**Selection by electronic permittivity from crystals of space group C2/m**

The task in this entry is to find, among 10 crystals of space group C2/m, one whose electronic permittivity is 2.809 within 0.100. Each candidate is calculated separately with PBE+D3(BJ) in the unnamed code.

Earlier calculations give the following values of minimum direct gap for the candidates.

| candidate | minimum direct gap (eV) |
|---|---|
| MgZnCl4 | 4.5 |
| ZnCdCl4 | 3.8 |
| MgCdCl4 | 4.1 |
| CdHgCl4 | 2.6 |
| LiAsI4 | 1.5 |
| CaMgCl4 | 5.1 |
| AlBr3 | 3.7 |
| LiAsF4 | 3.2 |
| LiAsBr4 | 2.2 |
| AlCl3 | 5.2 |

Earlier results for crystals of space group C2/m show that those with a larger minimum direct gap mostly have a lower electronic permittivity, and I use this to guide the choice.

The first candidate is MgZnCl4, and its electronic permittivity comes out as 3.214.

Since the result lies above the target, I choose a candidate with a larger minimum direct gap. It is CaMgCl4 (5.1 eV), and the result is 2.846.

This is the crystal I was looking for.